### Search for the number of layers at which PtSeS (P3m1) reaches a set energy above the bulk

Aim: the number of layers that brings the energy above the bulk of PtSeS (P3m1) to 0.71 J/m², within 0.01 J/m². Method: PBE+D3(BJ) in VASP. The protocol allows runs at 1, 2, 3 and 5 layers and at no other settings.

At 5 layers, the first calculation yields 0.75 J/m².

Because the starting setting was already at the edge of the range and its result was too high, the search can only move in one direction. I take 2 layers and obtain 0.71 J/m². This is within the tolerance, so I stop here.